Sought here is the share of Si replaced by Na at which SiO2 (rutile) attains a lattice parameter a of 4.7896 Å, within 0.0300 Å, as calculated with CHGNet 0.3.0 in the chgnet package. For this search, the permitted settings are 0, 6.25, 12.5 and 25 % and no others.

At 0 %, the first run gives 4.2282 Å. Because the opening run already used the outermost setting and came out too low, the search could move in one direction only. The next run used 6.25 %, with the result 4.2692 Å. At 25 %, beyond the last setting in the same direction, the result is 4.7863 Å. The target of 4.7896 Å is met within the tolerance, and no further runs are needed.